Searching crystals of space group Imm2 for a given effective hole mass

Search among 10 crystals of space group Imm2 for an effective hole mass of 0.316 mₑ, within 0.020 mₑ. Each effective hole mass is calculated separately, with r2SCAN in VASP. Each candidate has a known band gap from earlier work. The values are these:

\begin{tabular}{lr}
\hline
candidate & band gap (eV) \\
\hline
SiGe9 & 0.54 \\
Cd3SeS2 & 1.30 \\
GaIn4P5 & 1.15 \\
In3As2P & 0.37 \\
B3As2P & 1.32 \\
MgCdHgTe3 & 1.01 \\
Zn4CdSe4S & 1.75 \\
Mg3Te2Se & 2.77 \\
Ba3In2Se3O3 & 0.78 \\
Cd2HgTe2S & 0.47 \\
\hline
\end{tabular}

For crystals of space group Imm2, a larger band gap mostly goes with a larger effective hole mass. We use this to pick the next candidate.

GaIn4P5 is calculated first. It gives 0.196 mₑ.

Since the result is too low, the next candidate has a larger band gap. This is Cd3SeS2, with 1.30 eV. Its result: 0.322 mₑ.

The result is within the tolerance. The search ends with this crystal.